Search among crystals that contain indium for a specified density

To find which of 10 crystals that contain indium reaches a density of 6.767 g/cm³ (within 0.100 g/cm³), candidates were run one by one with PET-OMAD-S in UPET.

Listed below is the mean atomic mass of each candidate, known in advance.

| candidate | structure | mean atomic mass (u) |
|---|---|---|
| LiInSi | half-Heusler | 49.95 |
| GaIn3Sb4 | P3m1 | 112.65 |
| La2InSi | Amm2 | 105.18 |
| YScAl2In2N6 | C2 | 41.79 |
| In2PN | R3m | 68.66 |
| Al5In2P7 | R3m | 41.53 |
| In4Sn | C2/m | 115.60 |
| Ga2InP3 | Imm2 | 57.86 |
| Cs2InAgBr6 | Fm-3m | 96.79 |
| Zn3In2Pt3 | Pmm2 | 126.38 |

Within crystals that contain indium, the mean atomic mass and the density have tended to rise together: those with a higher mean atomic mass mostly have a higher density. This informs the choice. First up is Ga2InP3, at 4.417 g/cm³. Since the result falls short, Cs2InAgBr6 is chosen for its higher mean atomic mass of 96.79 u. Result: 4.942 g/cm³. With the result too low, the search moves to In4Sn, whose mean atomic mass is 115.60 u, a higher value. It yields 7.448 g/cm³. A straight line through the last two results puts the target at a mean atomic mass of about 110.49 u. Of the remaining candidates, GaIn3Sb4 comes nearest (112.65 u), and it gives 5.656 g/cm³. Search status: closed without a match. Based on the results so far and the rule guiding the search, the wanted crystal should have a mean atomic mass between 112.65 u and 115.60 u. None of the untried candidates falls in that range. The closest result was that of In4Sn, at 7.448 g/cm³.